## Search among crystals that contain caesium for a target minimum direct gap

Which of 9 crystals that contain caesium has a minimum direct gap of 4.7 eV, within 0.1 eV? The minimum direct gap is calculated with PBEsol in GPAW, one candidate at a time. The table gives the formation energy of every candidate from earlier calculations.

| candidate | formation energy (eV/atom) |
|---|---|
| CsSrBr3 (Pnma) | −2.17 |
| CsLiSe (P4/nmm) | −1.21 |
| Cs2CdSe2O6 (R-3m) | −1.32 |
| CsHfTlF6 (P3m1) | −3.15 |
| Cs2Sr2Br3Cl3 (P-4m2) | −2.23 |
| Cs5RbI6 (P-3m1) | −1.71 |
| CsTlSn2Cl6 (P4/mmm) | −1.23 |
| CsICl2 (R-3m) | −1.27 |
| CsIF2 (R-3m) | −1.93 |

Within crystals that contain caesium, earlier results show formation energy and minimum direct gap mostly moving in opposite directions, a higher formation energy with a smaller minimum direct gap. This guides the search.

Starting with CsTlSn2Cl6 gives a minimum direct gap of 0.5 eV. The result lies below the target, so CsHfTlF6 is tried next, as its formation energy is lower (−3.15 eV/atom). It gives 5.9 eV. This is too high, so the next candidate has a higher formation energy: Cs2Sr2Br3Cl3, with −2.23 eV/atom. It gives 4.7 eV. The result is within the tolerance. This crystal is the one sought, found after three runs.